For 9 crystals that contain caesium, LDA calculations in GPAW 26.7.0 determine the effective hole mass one crystal at a time until one matches 0.4 mₑ within 0.1 mₑ. Each candidate already has a band gap from earlier calculations. The table collects these values.

| candidate | band gap (eV) |
|---|---|
| Cs2LiGaH6 (P-3m1) | 1.451 |
| Cs4WSO6 (P3) | 2.198 |
| CsLuS2 (R-3m) | 1.630 |
| CsTlCl3 (Fm-3m) | 0.364 |
| Cs2TiF6 (P-3m1) | 5.093 |
| CsPbCl3 (cubic perovskite) | 1.439 |
| CsGaF4 (I-4m2) | 5.678 |
| Cs4GeSnPb2I12 (Pm) | 1.835 |
| CsNaMgSe2 (P-4m2) | 1.334 |

The search draws on a trend from earlier results: crystals that contain caesium with a larger band gap mostly have a larger effective hole mass.

First, we calculate CsNaMgSe2 and obtain 1.2 mₑ.

Too high, so we choose CsTlCl3, whose band gap is smaller at 0.364 eV. Its result is 0.5 mₑ.

This is the crystal the search looks for, so the search stops.